The question is which of 9 crystals of space group Imm2 that contain phosphorus has a mean nearest-neighbour distance of 2.39 Å, within 0.01 Å. We calculate the mean nearest-neighbour distance one candidate at a time with CHGNet 0.3.0 in the chgnet package. For reference, the known values of mean atomic mass are:

\begin{tabular}{lr}
\hline
candidate & mean atomic mass (u) \\
\hline
Ta2AsP & 116.9 \\
AlGa2SbP2 & 58.4 \\
In3SbP2 & 88.0 \\
Al3As2P & 43.6 \\
In3AsP2 & 80.2 \\
Al2BAsP2 & 33.6 \\
Nb2AsP & 72.9 \\
Al4GaAs2P3 & 42.0 \\
Al3AsP2 & 36.3 \\
\hline
\end{tabular}

Earlier work on crystals of space group Imm2 that contain phosphorus gives a useful rule of thumb: higher mean atomic mass, mostly larger mean nearest-neighbour distance. That is what steers the next pick. The first candidate is In3AsP2, and its mean nearest-neighbour distance comes out at 2.59 Å. The result is above target, so a lower mean atomic mass is called for. Al4GaAs2P3 has 42.0 u and comes out at 2.40 Å. The search is done, since this crystal is the match. Total: two runs.